Calculations with PBE in Elk 10.4.9, performed for one candidate at a time, were used to find which of 10 crystals that contain boron has a density of states near the Fermi level of 0.560 states/eV per atom, within 0.020 states/eV per atom. For the geometries, we relied on an earlier relaxation with PBEsol.

Already known for all candidates, the mean atomic mass is shown below.

```
candidate            mean atomic mass (u)
W2SiB (P-6m2)                       101.6
GaBSbAs (P3m1)                       69.3
YMg2B6 (Cmmm)                        22.5
ZrHfB2 (P4/mmm)                      72.8
LaB6 (Pm-3m)                         29.1
AlB2 (P6/mmm)                        16.2
Cr2AlB2 (Cmmm)                       30.5
VB2 (P6/mmm)                         24.2
InBAsP (P3m1)                        57.9
Ir2B (antifluorite)                 131.8
```

The choice of the next candidate was based on earlier results for crystals that contain boron, in which a higher mean atomic mass mostly accompanies a higher density of states near the Fermi level. For YMg2B6, the first candidate, the calculated density of states near the Fermi level is 0.187 states/eV per atom. Next, ZrHfB2 was chosen for its higher mean atomic mass of 72.8 u, since the previous value was too low. It yields 0.553 states/eV per atom. With this result within the tolerance, the crystal meets the target of 0.560 states/eV per atom, and no further candidates were examined.